The volume per atom of CoNiSiGe (Pmmm) as a function of pressure: search for the target value

At which pressure does the volume per atom of CoNiSiGe (Pmmm) come to 11.159 Å³, within 0.030 Å³? This is answered by PBEsol calculations carried out in GPAW. Results can be obtained at 0, 3, 6, 9 and 12 GPa and at no intermediate or additional settings.

The first run, at 9 GPa, gives 11.008 Å³. It is known that pressure lowers the volume per atom. With the current value too low, 3 GPa was therefore chosen next, and 11.305 Å³ was obtained. Linear estimation from the last two runs gives about 5.9 GPa. The run is made at 6 GPa, the closest available, with the result 11.151 Å³. With this, 11.159 Å³ is matched within the tolerance after three runs, and the search is closed.